The question here is which of 16 crystals of space group P3m1 has a band gap of 1.84 eV, within 0.10 eV. The band gap is calculated with PBEsol0 in VASP, for one candidate at a time. Before these calculations were made, the structures had been relaxed with a different method, PBEsol.

What is known in advance is the mean atomic mass of each candidate, set out below.

| candidate | mean atomic mass (u) |
|---|---|
| SiC | 20.0 |
| Al2GaAs3 | 58.1 |
| Zn2Hg2SeS3 | 88.4 |
| ScAlInN3 | 38.1 |
| AlGaSbP | 62.4 |
| MgHgO2 | 64.2 |
| ScCuS2 | 43.2 |
| AlGaInP3 | 50.7 |
| YAlInN3 | 45.5 |
| YScAl2In2N6 | 41.8 |
| Cd2TeSe | 107.8 |
| Al2SbAs | 62.7 |
| In2AsP | 83.9 |
| CdHgO2 | 86.2 |
| YGa4InN6 | 47.2 |
| ScAl2N3 | 23.5 |

Earlier results for crystals of space group P3m1 show that those with a higher mean atomic mass mostly have a smaller band gap. This guides the choice among the candidates.

For the first candidate, Al2GaAs3, the band gap is found to be 2.56 eV.

As the last result is too high, we move to MgHgO2, whose mean atomic mass is higher at 64.2 u, and obtain 1.59 eV.

The last two results, read as a straight line, place the target at a mean atomic mass of about 62.6 u. This points to Al2SbAs, the nearest of the remaining candidates at 62.7 u, which gives 1.78 eV.

With this value inside the tolerance, the crystal in question has been found.